Target: a basal-plane Drude plasma energy of 8.050 eV for MoB2 (P6/mmm), give or take 0.020 eV. The setting to find is the pressure. Calculations are done with PBEsol in VASP. The available settings are 0, 4, 8, 12 and 16 GPa. There are no runs at any other setting.

The first calculation, at 0 GPa, yields 7.960 eV. Too low at an extreme setting means the search can only move one way. The next run uses 8 GPa and returns 8.140 eV. On a straight line through the last two results, the target sits at about 4.0 GPa. At 4 GPa, the nearest setting, we get 8.046 eV. This lies within the tolerance of the target, and the search is done.

Written out in one place, the runs above in the order they were made:

| pressure (GPa) | basal-plane Drude plasma energy (eV) |
|---|---|
| 0 | 7.960 |
| 8 | 8.140 |
| 4 | 8.046 |